**Which of the crystals of space group P31m that contain nitrogen has the wanted band gap?**

Using PBE in SIESTA, we calculate the band gap of 13 crystals of space group P31m that contain nitrogen one at a time until one reaches 1.52 eV, within 0.10 eV. The mean atomic mass is known for all candidates. The table collects it.

| candidate | mean atomic mass (u) |
|---|---|
| NbAlN | 44.6 |
| AlIn5N6 | 57.1 |
| Zr3HfNb2C3N3 | 59.7 |
| Al6P5N | 27.6 |
| ZrAlN | 44.1 |
| TiAlN | 29.6 |
| Sc5AlN6 | 28.0 |
| Ta3Nb2VN6 | 72.0 |
| AlB5N6 | 13.8 |
| B6PN5 | 13.8 |
| TaVN2 | 65.0 |
| AlGa5N6 | 38.3 |
| B6P5N | 19.5 |

Among crystals of space group P31m that contain nitrogen, a higher mean atomic mass mostly goes with a smaller band gap, according to earlier results. This guides our next pick. First we calculate Zr3HfNb2C3N3, which gives a band gap of 0.00 eV. The value is too low. Next comes ZrAlN, whose mean atomic mass of 44.1 u is lower, and it gives 0.00 eV. That is too low, so we turn to a crystal with a lower mean atomic mass: Al6P5N, with 27.6 u. It gives 1.54 eV. With this crystal the search is complete after three runs, since it is the one we are looking for.